Calculations with SevenNet-l3i5 in SevenNet were used to find which of 12 crystals of four elements has a mean nearest-neighbour distance of 2.4956 Å, within 0.0300 Å. We calculated one candidate at a time.

The mean atomic mass of each candidate is already known and is listed below.

\begin{tabular}{lrr}
\hline
candidate & structure & mean atomic mass (u) \\
\hline
KLaNb2O6 & I-42m & 46.0 \\
Zn2Cd2SeS3 & Cm & 66.3 \\
TiSi3SnC3 & P3m1 & 35.9 \\
TiTaNbSi6 & P2 & 54.5 \\
ZnIn4CdO8 & F-43m & 54.6 \\
Cu2Pt2TeS3 & I4/mmm & 92.6 \\
Zr2HfTi3H6 & Pm & 42.5 \\
KNaLi2Te2 & Pmma & 55.2 \\
ScMnBi2O6 & R3 & 61.4 \\
Y2BeAs2Te & P-6m2 & 77.4 \\
W3GeSn2O15 & Cm & 52.5 \\
Co2Ni2CuPd3 & Pmm2 & 77.3 \\
\hline
\end{tabular}

Earlier results for crystals of four elements show that those with a higher mean atomic mass mostly have a larger mean nearest-neighbour distance. This trend guides the choice of candidates.

W3GeSn2O15 was calculated first and gave a mean nearest-neighbour distance of 1.9332 Å.

With the result below the target, we turned to Y2BeAs2Te, whose mean atomic mass of 77.4 u is higher. It yielded 2.4973 Å.

It is therefore the crystal that was looked for. The search required two runs.